## Finding the biaxial strain in the (10-10) plane at which ZnTe (wurtzite) reaches a target density

The question addressed here is which biaxial strain in the (10-10) plane brings the density of ZnTe (wurtzite) to 5.86 g/cm³, to within 0.01 g/cm³, and it is answered by a series of N12 calculations with VASP 6.6.1. Runs are available at -2.4, -1.6, -0.8 and 0 % and at no other setting.

The first run, at -0.8 %, gives 5.73 g/cm³. As the current result is too low and stretching a crystal usually lowers its density, the search continues on the side this indicates, with -1.6 %. That run gives 5.79 g/cm³.

The linear estimate from the last two runs places the target at roughly -2.53 %, so the next run is made at -2.4 %, the nearest setting available. It gives 5.85 g/cm³. With this value inside the tolerance, the search is complete after three runs.